The aim here is to identify, among 11 crystals that contain palladium, a crystal whose net spin moment per atom equals 0.58 μB within 0.04 μB. Candidates are calculated one after another with revPBE in FLEUR MaX-R8.1. These calculations start from structures that had already been relaxed with PBEsol. The candidates, together with their densities of states near the Fermi level from earlier calculations, are listed below.

```
candidate  structure  DOS within 0.2 eV of the Fermi level (states/eV per atom)
FeCoCuPd        Pmmm                                                      0.778
Ni7Pd          Fm-3m                                                      1.562
Co2AgPd         P2/m                                                      1.116
CoPd            R-3m                                                      1.069
Fe2CoPd       P4/mmm                                                      0.695
CoPd          P4/mmm                                                      1.181
FeNiPdPt        Pmmm                                                      0.823
CoPd       CsCl type                                                      1.530
MnFeCoPd        Pmmm                                                      1.544
FePd          P4/mmm                                                      0.628
Ni3Pd           Cmmm                                                      1.572
```

Previous results for crystals that contain palladium indicate that the net spin moment per atom is mostly smaller where the density of states near the Fermi level is higher. This relation informs the selection.

1. For FeNiPdPt, the first candidate, the calculation yields 1.17 μB.
2. This result is too high, so a crystal with a higher density of states near the Fermi level is taken next: CoPd (P4/mmm), with a density of states near the Fermi level of 1.181 states/eV per atom. It gives 1.12 μB.
3. The result lies above the target. A candidate with a higher density of states near the Fermi level is therefore selected, namely Ni3Pd, at 1.572 states/eV per atom, and its calculation yields 0.58 μB.

This crystal is therefore the one sought, and the search ends.